At which biaxial strain in the (0001) plane does the bulk modulus of InN (wurtzite) come to 113.09 GPa, within 2.00 GPa? We answered this with PBEsol calculations in Quantum ESPRESSO 7.5. Only -3, -1.5, 0, +1.5 and +3 % are available as settings for the runs.

Starting at 0 %, we obtain 136.15 GPa.

The value is too high, and one run does not show which way to go. A run at +3 % gives 113.14 GPa. This is within the tolerance, and the search ends.